# Searching crystals of two elements for a wanted density

Our task is to find, among 15 crystals of two elements, a crystal whose density is 11.11 g/cm³, within 0.30 g/cm³. We use SevenNet-0 in SevenNet 0.13.0 and calculate one candidate after another.

Before we start, the table shows the known mean atomic mass of every candidate.

| candidate | structure | mean atomic mass (u) |
|---|---|---|
| Nb3Ni | Pm-3n | 84.4 |
| CrB2 | P6/mmm | 24.5 |
| CoCu2 | CdI2 type | 62.0 |
| PbS | rock salt | 119.6 |
| MgPd | CsCl type | 65.4 |
| SrF2 | fluorite | 41.9 |
| Hf2Si | I4/mcm | 128.4 |
| SiO2 | P6_222 | 20.0 |
| Pt2Sb3 | P6_3/mmc | 151.1 |
| SbAs | R3m | 98.3 |
| Y3Al2 | P4_2/mnm | 64.1 |
| Zr2P | P-62m | 71.1 |
| Si3Ge5 | P3m1 | 55.9 |
| La2P | I4/mmm | 102.9 |
| Ga2Pt | antifluorite | 111.5 |

To choose well, we use what earlier results show for crystals of two elements, namely that a higher mean atomic mass mostly comes with a higher density.

1. For Zr2P, the first one we try, the density is 6.26 g/cm³.
2. To bring the value up, we go to a crystal with a higher mean atomic mass: Hf2Si, at 128.4 u. This gives 11.35 g/cm³.

That is the crystal we wanted. The search ends here.